Using PET-OMat-S in UPET, we look for the strain along [0001] under uniaxial stress at which In2SbAs (P3m1) has a mean nearest-neighbour distance of 2.761 Å, give or take 0.002 Å. The workflow supports runs at -3, -1.5, 0, +1.5 and +3 % and at no other settings.

Our first run is at −3 % and gives 2.716 Å. So far the result is too low. We know that stretching a crystal usually moves its atoms apart, and that points the search toward −1.5 %. The run with −1.5 % gave 2.726 Å. Following a straight line through the last two runs, the target falls at about +3.8 %. So the next run is at +3 %, the nearest available setting, giving 2.761 Å. That is within the tolerance, so the search stops here.

For reference, here are all the runs described above, in the order we made them.

\begin{tabular}{lr}
\hline
strain (\%) & mean nearest-neighbour distance (Å) \\
\hline
-3 & 2.716 \\
-1.5 & 2.726 \\
3 & 2.761 \\
\hline
\end{tabular}